Searching among crystals of space group R32 that contain ruthenium for a wanted mean nearest-neighbour distance

Which of 10 crystals of space group R32 that contain ruthenium has a mean nearest-neighbour distance of 2.684 Å, within 0.030 Å? We calculate the mean nearest-neighbour distance one candidate at a time with MACE-MPA-0 in MACE 0.3.16. For each candidate, the mean atomic mass is known in advance:

| candidate | mean atomic mass (u) |
|---|---|
| IrRu5 | 116.3 |
| LiCuRu2O6 | 36.9 |
| CaRu2SnO6 | 45.7 |
| CaZrRu2O6 | 42.9 |
| CaHfRu2O6 | 51.7 |
| BaAl2RuO6 | 38.8 |
| PtRu2 | 132.4 |
| CaTiRu2O6 | 38.6 |
| LaRu2BiO6 | 64.6 |
| LaAl2RuO6 | 39.0 |

We choose candidates with one rule in mind: in earlier results for crystals of space group R32 that contain ruthenium, those with a higher mean atomic mass mostly had a larger mean nearest-neighbour distance. The first candidate is CaHfRu2O6, with a mean nearest-neighbour distance of 2.040 Å. That's too low, so next is a crystal with a higher mean atomic mass: PtRu2, at 132.4 u. It gives 2.703 Å. This crystal meets the target, and the search ends after two runs.